Target: a shear modulus of 109.53 GPa ± 4.00 GPa, sought among 11 crystals of four elements. Each candidate is a separate MACE-MPA-0+D3(BJ) calculation in MACE.

The candidates and their formation energies, as obtained in earlier calculations, are as follows:

<table>
<tr><th>candidate</th><th>structure</th><th>formation energy (eV/atom)</th></tr>
<tr><td>Na2ZnSnO4</td><td>C222_1</td><td>-1.749</td></tr>
<tr><td>KNaLi2Te2</td><td>Pccm</td><td>-1.066</td></tr>
<tr><td>Ga4Sb2AsP</td><td>Pm</td><td>-0.218</td></tr>
<tr><td>Ti4Ni4SiGe3</td><td>P-43m</td><td>-0.679</td></tr>
<tr><td>HfAl2PbO6</td><td>P4/mmm</td><td>-2.722</td></tr>
<tr><td>Al4As3PO16</td><td>I-4</td><td>-2.311</td></tr>
<tr><td>In7As2P3N2</td><td>Cm</td><td>-0.061</td></tr>
<tr><td>BaSr2Hf3O9</td><td>P4/mmm</td><td>-3.616</td></tr>
<tr><td>NbCu3Te3Se</td><td>R3m</td><td>-0.256</td></tr>
<tr><td>ZrHfGe2O8</td><td>I-4</td><td>-2.820</td></tr>
<tr><td>BaSr2Ti3O9</td><td>P-3m1</td><td>-3.361</td></tr>
</table>

Earlier results for crystals of four elements show that those with a higher formation energy mostly have a lower shear modulus, and this guided the choice of candidates.

A first calculation for In7As2P3N2 returns 26.67 GPa. To bring the value up, a candidate with a lower formation energy is needed. HfAl2PbO6, whose formation energy is -2.722 eV/atom, gives 110.32 GPa. As this is close enough to the target of 109.53 GPa, no further crystals were examined.